Which of 13 crystals that contain carbon has a minimum direct gap of 3.903 eV, within 0.200 eV? To answer this, candidates are calculated one after another using LDA in GPAW 26.7.0. Structural relaxation was carried out separately, with r2SCAN, before the present calculations were run.

The table below lists the known mean atomic mass of each candidate.

```
candidate  structure  mean atomic mass (u)
CaC2            R-3m                  21.4
Si2CO6          C222                  18.2
SiCO4         I4_1md                  17.3
TiSiC2        Pmc2_1                  25.0
HfSi5C6         P3m1                  32.6
HfSi3C4         P3m1                  38.8
MgAg2C2O6        R-3                  32.7
K2CaC2O6        R-3m                  21.7
Zr3Si5C8         P-4                  31.9
ZrSi5C6         P3m1                  25.3
K2MgC2O6        R-3m                  20.2
BaMgC4          Cmmm                  34.9
K2SrC2O6        R-3m                  26.0
```

The choice is guided by earlier results for crystals that contain carbon, in which a higher mean atomic mass usually accompanies a smaller minimum direct gap. First to be calculated is ZrSi5C6, with a minimum direct gap of 0.960 eV. This is too low, so a crystal with a lower mean atomic mass comes next: SiCO4, whose mean atomic mass is 17.3 u. It gives 5.024 eV. Linear estimate from the last two results: mean atomic mass about 19.5 u. Closest remaining candidate: K2MgC2O6, at 20.2 u. Result: 3.958 eV. This is the crystal that was sought, and the search ends here.